Our question is this: which pressure brings the volume per atom of SrSnO3 (I4/mcm) to 12.73 Å³, to within 0.02 Å³? To find out, we run calculations with PBEsol in GPAW. One practical point before we go on: calculations can be done only at 0, 1.5, 3 and 6 GPa.

We start at 0 GPa and get 13.19 Å³. The value so far is too high. Since pressure lowers the volume per atom, the next run uses 3 GPa, and it gives 12.94 Å³.

If we draw a straight line through the last two results, it hits the target at about 5.5 GPa. We run the nearest available setting, 6 GPa, and get 12.72 Å³. That is close enough to the target of 12.73 Å³, so the search stops here after three runs.